# Screening crystals with the cubic perovskite structure for a set value of lattice parameter a

This search runs through 9 crystals with the cubic perovskite structure to find a lattice parameter a of 4.24 Å, allowing 0.04 Å. Calculations with r2SCAN in VASP 6.6.1 are done for one crystal at a time. Known values of mean atomic mass for the candidates are listed below.

| candidate | mean atomic mass (u) |
|---|---|
| SnPbO3 | 75 |
| TiPbSe3 | 98 |
| TlBiO3 | 92 |
| KTaSe3 | 91 |
| SrRuO3 | 47 |
| MnTlF3 | 63 |
| SrZrO3 | 45 |
| BaCeO3 | 65 |
| MgHfO3 | 50 |

Among crystals with the cubic perovskite structure, a higher mean atomic mass has mostly gone with a larger lattice parameter a in earlier results. The choice of candidates follows this.

For the first candidate, TiPbSe3, the calculated lattice parameter a is 5.00 Å. Since the value is too high, the search moves to a lower mean atomic mass. BaCeO3, with 65 u, gives 4.44 Å. A straight line through the two most recent points reaches the target at a mean atomic mass of roughly 53 u. The nearest candidate left is MgHfO3, at 50 u, and its result is 4.04 Å. The last two results, taken on a straight line, point to a mean atomic mass near 58 u. The next candidate is therefore MnTlF3, at 63 u, which gives 4.23 Å. The target was 4.24 Å. This crystal meets it within the tolerance, so the search stops here.